# Which of the crystals that contain magnesium has the required minimum direct gap?

We are given 12 crystals that contain magnesium and wish to find one whose minimum direct gap lies within 0.090 eV of 2.158 eV. The minimum direct gap is computed for a single candidate at a time, with PBEsol in VASP. All geometries were taken from earlier relaxations with PBE. For every candidate the mean atomic mass is known beforehand, as listed here.

```
candidate,mean atomic mass (u)
MgZnSe2 (P3m1),62
MgGa2O4 (spinel),33
MgZnCdO3 (P3m1),42
CaMgZn2O4 (P-42m),32
Mg6ZnS7 (R-3m),31
MgGeN2 (P2_1/c),31
Mg2ZnCdTe4 (Cm),92
SrMgCl4 (P4/mmm),42
MgZn5Pb2Te8 (P3m1),112
MgZn3CdS5 (R3m),49
MgS (P6_3mc),28
MgCO3 (Pnma),17
```

Earlier results for crystals that contain magnesium show that those with a higher mean atomic mass mostly have a smaller minimum direct gap. We use this to guide the choice.

The search opens with MgCO3, which gives 4.523 eV. To bring the value down, we move to MgZnSe2, whose mean atomic mass of 62 u is higher. Its result is 1.444 eV. From a linear estimate, a mean atomic mass of about 52 u should hit the target. Of the remaining crystals, MgZn3CdS5 is closest at 49 u, and its result is 1.453 eV. Too low, so a lower mean atomic mass is wanted. We take CaMgZn2O4 (32 u), which yields 1.902 eV. A straight line through the last two results puts the target at a mean atomic mass of about 22 u. Of the candidates left, MgS (28 u) comes nearest, and it gives 3.206 eV. That is too high, so we turn to a crystal with a higher mean atomic mass: Mg6ZnS7, whose mean atomic mass is 31 u. It gives 2.151 eV. This is the crystal we were looking for, so the search ends here.